Which of 12 crystals with the Heusler structure has a net spin moment per atom of 0.41 μB, within 0.05 μB? Candidates are calculated one after another with PBEsol, run in FLEUR MaX-R8.1. A separate r2SCAN relaxation preceded these calculations.

Values of density of states near the Fermi level from earlier calculations are given for each candidate in the table below.

```
candidate,DOS within 0.2 eV of the Fermi level (states/eV per atom)
CoAu2Sn,1.3
Al2CoNi,0.7
MnAg2Sn,0.3
CuRu2Sn,1.6
AlFeCo2,0.3
MnGaPd2,0.5
MnAu2Sn,0.3
CoCu2Sn,0.8
GaFeCo2,0.3
MnPt2Sn,0.5
CrCo2Ge,0.6
InFeCo2,0.4
```

Among crystals with the Heusler structure, a higher density of states near the Fermi level has mostly gone with a smaller net spin moment per atom in earlier results. The choice is guided by this.

First candidate: CuRu2Sn. Result: 0.00 μB. Too low. Next comes CoAu2Sn, whose density of states near the Fermi level is lower (1.3 states/eV per atom). Result: 0.41 μB. This crystal meets the target. The search was completed in two runs.